In search of the right strain along [11-20] under uniaxial stress: the volume per atom of AlGa2SbAs2 (P3m1)

At which strain along [11-20] under uniaxial stress does the volume per atom of AlGa2SbAs2 (P3m1) come to 24.99 Å³, within 0.03 Å³? I tried to answer this with PBEsol calculations in SIESTA. I could only run the calculations at -3, -2, -1 and 0 %, so the answer has to come from those settings.

I began with 0 %, which gives 25.33 Å³. So far the value was too high. It is well established that stretching a crystal usually gives it more volume, so the next setting to try was -1 %, and it gave 25.21 Å³. By a straight line through the last two points, the target should lie around -2.8 %. At -3 %, the nearest setting, the result is 24.93 Å³. -3 % and -1 % lie on either side of the target, so -2 % is the natural next step. It gives 25.07 Å³. In the end no setting did the job. -3 % and -2 % are neighbours in the range, and the target of 24.99 Å³ lies between their results, but neither lands within the tolerance. The closer of the two is -3 %, with 24.93 Å³. A straight line between them would reach the target at about -2.6 %.